# Debye temperature screening across crystals of space group R-3m

Target: Debye temperature equal to 410 K within 5 K, among 8 crystals of space group R-3m. Method EAM, code LAMMPS, one candidate per run. Known mean nearest-neighbour distances from earlier calculations, per candidate:

```
candidate  mean nearest-neighbour distance (Å)
FeNi2Au                                   2.55
FeNi2Pt2                                  2.54
Al3Co                                     2.54
Co2Ni2Pd                                  2.51
Ta3Mo2                                    2.76
Ni6Pt                                     2.49
Ti2Co3Ag                                  2.60
CoNiCu2                                   2.52
```

Among crystals of space group R-3m, a larger mean nearest-neighbour distance has mostly gone with a lower Debye temperature in earlier results, so the search uses that.

The calculated Debye temperature of Al3Co, the first candidate, is 399 K. The result is too low. CoNiCu2, whose mean nearest-neighbour distance is 2.52 Å and so smaller, gives 408 K. That is close enough to 410 K to be within the tolerance, so this crystal is the one sought.